The aim here is to find the pressure at which the band gap of WMoS4 (P-6m2) reaches 0.62 eV, within 0.01 eV. The calculations use LDA in SIESTA. Calculations were possible only at 0, 0.5, 1 and 1.5 GPa.

Starting with 0 GPa, we get 0.70 eV. Our first run used the outermost setting there is, and the value it gave is too high. That leaves just one side to explore, so we move on to 1 GPa, which yields 0.62 eV. That is close enough to the target of 0.62 eV, and the search stops after two runs.